The task is to find the share of Ta replaced by Nb at which the lattice parameter c of TaGaO4 (P2/c) reaches 5.024 Å, within 0.001 Å. We answer this with MACE-MPA-0 calculations in MACE 0.3.16. The settings we are able to run are 0, 25, 50, 75 and 100 %, and no others.

Our starting point is 0 %, with a result of 5.012 Å. The first run used the setting at one end of the range, and its result was too low. That leaves only the settings on one side, so the next run uses 25 %, which gives 5.016 Å.

Drawing a straight line through the last two results, the target lies near 75 %. The nearest available setting, 75 %, gives 5.021 Å. The last step went the right way but not far enough, so we go further, to 100 %. That gives 5.024 Å. That is close enough to 5.024 Å, and the search ends after four runs.